**Searching among crystals that contain indium for a target bulk modulus**

Which of 12 crystals that contain indium has a bulk modulus of 71.9 GPa, within 6.0 GPa? The bulk modulus is calculated for one candidate at a time with PET-MAD-S 1.6 in UPET 0.3.1.

As a starting point, the table below gives the volume per atom of each candidate, taken from earlier calculations.

```
candidate             volume per atom (Å³)
Al3In3Sb2AsP3 (Amm2)                 25.93
YGa2InN4 (P2/m)                      11.43
InBP2 (R3m)                          18.16
Al3InN4 (Pm-3m)                       9.51
InCuAg5Sn (Pmm2)                     17.85
LuScInN3 (I4mm)                      12.38
AlIn4As2P3 (R3m)                     25.66
Al2In3P5 (Imm2)                      23.49
GaIn4Sb3As2 (Imm2)                   30.89
InCuTe2 (C2/m)                       24.79
Al2In4As3N3 (P3m1)                   19.60
InCuSeS (R3m)                        22.65
```

Earlier results for crystals that contain indium show that those with a larger volume per atom mostly have a lower bulk modulus. This tendency guides the choice among the candidates.

The search begins with GaIn4Sb3As2. Its bulk modulus is 48.2 GPa.

Because this is too low, the search moves to Al3In3Sb2AsP3, a crystal with a smaller volume per atom of 25.93 Å³. Its result is 59.2 GPa.

A straight line through the last two results puts the target at a volume per atom of about 20.20 Å³. Of the crystals left, Al2In4As3N3 comes nearest, with 19.60 Å³, and gives 87.9 GPa.

From the last two results, a linear estimate suggests a volume per atom of about 23.13 Å³. We therefore calculate Al2In3P5, whose volume per atom of 23.49 Å³ is the closest left, and obtain 69.7 GPa.

The search thus ends with this crystal, which meets the target within the tolerance.